A crystal with a maximum zone-centre phonon frequency without LO shift of 1017 cm⁻¹, within 5 cm⁻¹, was sought among 11 crystals that contain silicon. The maximum zone-centre phonon frequency without LO shift was calculated for one candidate after another with rigid-ion Morse in LAMMPS. Listed below is the mean nearest-neighbour distance of each candidate, taken from earlier calculations.

| candidate | structure | mean nearest-neighbour distance (Å) |
|---|---|---|
| ZrSi2GeO8 | Pm | 1.812 |
| Si3SnO8 | R3m | 1.630 |
| Sc2ZnSiO6 | P-6m2 | 1.867 |
| MgSiO3 | R32 | 1.856 |
| SnSiO4 | Pmma | 1.708 |
| Mg2TiSiO6 | R3 | 1.848 |
| TiSiO4 | Cc | 1.663 |
| Mg4SiGeO8 | F-43m | 1.798 |
| Si3GeO8 | Pmmm | 1.825 |
| TiSiO4 | Fmmm | 1.665 |
| MgZnSiO4 | I2_12_12_1 | 1.714 |

For crystals that contain silicon, a larger mean nearest-neighbour distance has been found in earlier results to go mostly with a lower maximum zone-centre phonon frequency without LO shift. The choice was guided by this. The first calculation was done for Mg2TiSiO6 and gave a maximum zone-centre phonon frequency without LO shift of 857 cm⁻¹. Too low, so the search moved to a smaller mean nearest-neighbour distance, choosing TiSiO4 (Cc) at 1.663 Å. It gave 1019 cm⁻¹. The tolerance is met, so this is the crystal that was being looked for.